We search 15 films that contain arsenic for an electron affinity of 4.86 eV, within 0.04 eV. Candidates are calculated one by one with r2SCAN+D3(BJ) in GPAW. PBEsol was used for the relaxation that preceded these calculations. From earlier calculations, the candidates have these band gaps:

| candidate | crystal structure | film | band gap (eV) |
|---|---|---|---|
| AlGa2As3(11-20) | P3m1 | 4.0 Å | 2.0 |
| Ga5As3P2(100) | Imm2 | 7.9 Å | 1.4 |
| BaZn2As2(101) | I4/mmm | 7.8 Å | 0.9 |
| GaInAsN(11-20) | P3m1 | 3.6 Å | 1.7 |
| Al2Ga2In2As3P3(100) | – | 8 Å, P at the surface | 1.4 |
| Al2GaAs2P(11-20) | P3m1 | 7.9 Å | 1.4 |
| Ga3As2P(11-20) | P3m1 | 5.9 Å | 0.5 |
| GaIn2AsP2(100) | Imm2 | 8.2 Å | 1.4 |
| Li2AlAuAs2(11-20) | R3m | 8.5 Å | 0.8 |
| Al2GaAs3(100) | I-4m2 | 4.0 Å | 2.1 |
| Cd2AsCl(11-20) | P3m1 | 4.4 Å | 2.1 |
| InAs(110) | zinc blende | 6.5 Å | 0.6 |
| LiAsSe2(010) | Cc | 10.8 Å | 1.0 |
| In2AsP(11-20) | P3m1 | 8.4 Å | 1.7 |
| Al3AsP2(11-20) | P3m1 | 9.8 Å | 1.2 |

For films that contain arsenic, earlier results show that a larger band gap mostly goes with a smaller electron affinity. This guides the choice.

First comes Al3AsP2(11-20), with a result of 4.64 eV.

This lies below the target. We move to a smaller band gap and pick BaZn2As2(101) (0.9 eV). It gives 3.71 eV.

The result for BaZn2As2(101) moved away from the target, against the rule of thumb. So band gap is not all that counts. The search goes on. Since the value is too low, the next candidate has a smaller band gap. That is InAs(110), with 0.6 eV. Its result is 4.48 eV.

A linear estimate from the last two points gives a band gap of about 0.5 eV. Of those left, Ga3As2P(11-20) comes nearest, with 0.5 eV. It gives 4.88 eV.

The search succeeds with Ga3As2P(11-20), at 4.88 eV, after four runs.